At which biaxial strain in the (0001) plane does the density of ZrTa4W3C8 (R3m) reach 13.99 g/cm³, within 0.02 g/cm³? Calculations with PBEsol in VASP 6.6.1 are used to answer this. Calculations are available at -2.4, -1.6, -0.8 and 0 % and at no other settings.

The search opens with a run at -2.4 %, which gives 14.33 g/cm³. It is known that stretching a crystal usually lowers its density. Given a value that is too high, the search turns to -1.6 %, where the result is 14.19 g/cm³. A straight line through the last two runs reaches the target at about -0.46 %. The nearest available setting is -0.8 %, which gives 14.06 g/cm³. A linear estimate from the last two results puts the target near -0.37 %. The closest setting that can be used is 0 %, where the result is 13.94 g/cm³. Between -0.8 % and 0 %, two adjacent settings, the target of 13.99 g/cm³ is passed, but both results miss it by more than the tolerance. Of these, 0 % comes nearest, at 13.94 g/cm³. Linear interpolation places the target at about -0.33 %.